Among 8 crystals of space group C2/m that contain carbon, I looked for a Debye temperature of 756 K to within 5 K, calculating one candidate at a time with GFN1-xTB in tblite 0.8.0.

Earlier calculations already give the mean nearest-neighbour distance of each candidate, and I have collected them in the table below.

```
candidate	mean nearest-neighbour distance (Å)
Ti2VCN2	2.0150
HfTi3C4	2.1101
Ti5MoC6	2.1205
Ti5C2N3	2.0838
V3CN2	2.0194
Ti3CN2	2.0806
Ti5CN4	2.0757
HfV3C4	2.0409
```

In earlier results for crystals of space group C2/m that contain carbon, a larger mean nearest-neighbour distance is mostly paired with a higher Debye temperature. I used that pattern to decide which candidate to try.

1. I began with Ti2VCN2 and got 705 K.
2. The result is below the target, so I picked HfV3C4, whose mean nearest-neighbour distance is larger at 2.0409 Å. It gives 559 K.
3. The result for HfV3C4 moved away from the target, against the rule of thumb, so the mean nearest-neighbour distance is not all that counts. I carried on with the search. Falling short of the target, I turned to a crystal with a larger mean nearest-neighbour distance, Ti5MoC6 at 2.1205 Å. It gives 756 K.

This is the crystal I was looking for, and the search ends after three runs.